Among 8 crystals with the zinc-blende structure, I wanted to find one with a Fermi velocity of 2.86 ×10⁵ m/s, allowing 0.20 ×10⁵ m/s. Rather than calculating all of them, I computed the Fermi velocity with rSCAN in GPAW 26.7.0 for one candidate after another. The following table shows the mean atomic mass for each candidate, known in advance.

| candidate | mean atomic mass (u) |
|---|---|
| GaGe | 71.18 |
| WN | 98.92 |
| PtGe | 133.86 |
| InGe | 93.72 |
| CuO | 39.77 |
| BiSb | 165.37 |
| CoSi | 43.51 |
| NiO | 37.35 |

For crystals with the zinc-blende structure, previous results indicate that the Fermi velocity is mostly higher when the mean atomic mass is higher. This tells me which candidate to take next.

The search starts with PtGe. Its Fermi velocity is 9.86 ×10⁵ m/s.

As the value is too high, I went on to NiO, whose mean atomic mass of 37.35 u is lower. The calculation gives 2.04 ×10⁵ m/s.

A straight line through the last two results puts the target at a mean atomic mass of about 47.47 u. Of the remaining candidates, CoSi comes nearest, at 43.51 u, and it gives 6.01 ×10⁵ m/s.

This is too high, so I turned to a crystal with a lower mean atomic mass: CuO, whose mean atomic mass is 39.77 u. It gives 2.87 ×10⁵ m/s.

I stop here, since this crystal meets the target of 2.86 ×10⁵ m/s.